## Selecting from films with (10-11) faces by surface energy

Aim: among 10 films with (10-11) faces, find one with a surface energy of 0.38 J/m², within 0.07 J/m². Candidates are calculated one by one with PBEsol in VASP.

Known mean nearest-neighbour distance per candidate, taken from previous calculations:

```
candidate           crystal structure    film  mean nearest-neighbour distance (Å)
GeSb2Te4(10-11)                  R-3m  11.0 Å                               2.8405
NiTe2(10-11)                CdI2 type  11.1 Å                               2.5136
Hf2SeN2(10-11)                  P-3m1   5.6 Å                               2.1482
Fe2O3(10-11)                     R-3c   5.8 Å                               1.8111
LaCu2(10-11)                   P6/mmm   5.3 Å                               2.5474
Sn4As3(10-11)                    R-3m   7.0 Å                               2.7442
PdRh(10-11)                      R-3m   4.7 Å                               2.5942
Al2O3(10-11)                     R-3c   5.9 Å                               1.8165
Ca2P(10-11)                      R-3m  14.2 Å                               2.7701
GeSb2Te2Se2(10-11)               R-3m  10.6 Å                               2.7178
```

For films with (10-11) faces, mean nearest-neighbour distance and surface energy have mostly moved in opposite directions in earlier results: a larger mean nearest-neighbour distance, a lower surface energy. Candidates are picked accordingly.

1. The first candidate, Hf2SeN2(10-11), gives 2.11 J/m².
2. A larger mean nearest-neighbour distance should lower the result. Candidate GeSb2Te4(10-11) (2.8405 Å) gives 0.35 J/m².

This crystal meets the target within tolerance, found after two runs. End of search.